We want the band gap of LiNbO3 (R-3c) to equal 2.477 eV, within 0.008 eV. The setting we vary is the biaxial strain in the (0001) plane. Each run is a rev-vdW-DF2 calculation in CP2K 2026.2. Keep in mind that only a few settings are available. They are -3, -1.5, 0, +1.5 and +3 %.

We begin at +1.5 %. The first run gives 2.376 eV. We are too low. A single run cannot show the right direction. The second run, at +3 %, gives 2.310 eV. The last two runs define a straight line. That line hits the target near -0.8 %. We run at -1.5 %, the nearest setting, and obtain 2.460 eV. The last step went the right way. It did not go far enough. So we continue to -3 %, which gives 2.480 eV. The result is close enough to the target of 2.477 eV. We can stop the search now.